Setting the ionisation energy of BiSbSe3 (single layer) through the choice of biaxial strain in its plane

Calculations with SCAN in VASP determine at which biaxial strain in its plane the ionisation energy of BiSbSe3 (single layer) reaches 5.85 eV within 0.01 eV. The calculations use structures previously relaxed with PBE. Runs exist for 0, +1, +2 and +3 % and for no other setting.

We start at 0 %, which gives 5.82 eV. The first run, at the limit of the available settings, gave too low a value. Only the settings on one side are left, and +1 % is tried next: 5.85 eV. This lies within tolerance, so the search stops after two runs.